For 11 point defects in crystals that contain arsenic, the aim is to find one with a change in volume per atom of −1.6 % (tolerance 0.1 %). The change in volume per atom was obtained one candidate at a time, using SevenNet-0 in SevenNet.

For each candidate, distance to the site's neighbours is already known from earlier calculations and is listed here:

```
candidate    crystal structure                                                             defect  mean distance to neighbours (Å)
AlGa4As5                   R3m                                         Si-doped, cell of 30 atoms                           2.4280
Al3AsP2                     Cm                                          S-doped, cell of 24 atoms                           2.3978
FeAsS                   P2_1/c                                                           8.33% Sn                           2.5229
Al2GaInAsP3                 Cm                                         Mg-doped, cell of 48 atoms                           2.5194
Al4Ga2As3P3                 Pm                                          S-doped, cell of 24 atoms                           2.4376
ZnSiAs2                    R3m                                                           14.3% Ga                           2.4683
Rb3As                 P6_3/mmc                                         Si-doped, cell of 24 atoms                           3.8745
Nb4AsP3                   Pmm2                                         Te-doped, cell of 32 atoms                           2.7835
BaSrPd4As4                C2/m                                         Zn-doped, cell of 30 atoms                           2.6810
GaAlAs2                  P-4m2  Sn-doped, +2% biaxial strain in the (001) plane, cell of 32 atoms                           2.6738
Ga4SbAs3                  P3m1                                         Pb-doped, cell of 32 atoms                           2.7912
```

Previous results on point defects in crystals that contain arsenic were used as a guide. For these, a larger distance to the site's neighbours has mostly been accompanied by a larger change in volume per atom.

The search begins with Si-doped AlGa4As5. Its change in volume per atom comes out as −0.4 %.

The value is too high. A candidate with a smaller distance to the site's neighbours, S-doped Al3AsP2 at 2.3978 Å, was calculated next and yields −1.6 %.

This crystal meets the tolerance and is the one that was looked for.